**Which of the crystals of space group P3m1 that contain tellurium meets a set bulk modulus**

The goal is a bulk modulus of 38.61 GPa, within 0.60 GPa, among 11 crystals of space group P3m1 that contain tellurium. Each candidate is calculated in turn, using PET-OMat-S in UPET. From earlier calculations, the mean nearest-neighbour distance of every candidate is already known:

| candidate | mean nearest-neighbour distance (Å) |
|---|---|
| ZnBeTeSe | 2.359 |
| Cd5HgTe4Se2 | 2.779 |
| Cd2TeSe | 2.736 |
| Zn3Te2S | 2.517 |
| MgCd5Te4Se2 | 2.774 |
| Zn4Te2SeS | 2.493 |
| HgCdTe2 | 2.876 |
| MgZn2Hg3Te6 | 2.782 |
| BeCd2Te3 | 2.659 |
| MgHg3Te2Se2 | 2.758 |
| Cd3TeSeS | 2.659 |

For crystals of space group P3m1 that contain tellurium, earlier results mostly pair a larger mean nearest-neighbour distance with a lower bulk modulus. Candidates are picked with this in mind.

The first candidate is Cd5HgTe4Se2, with a bulk modulus of 36.51 GPa. The value lies below the target. Next is Cd2TeSe, whose mean nearest-neighbour distance of 2.736 Å is smaller, and it gives 38.64 GPa. The search is therefore over: this crystal meets 38.61 GPa.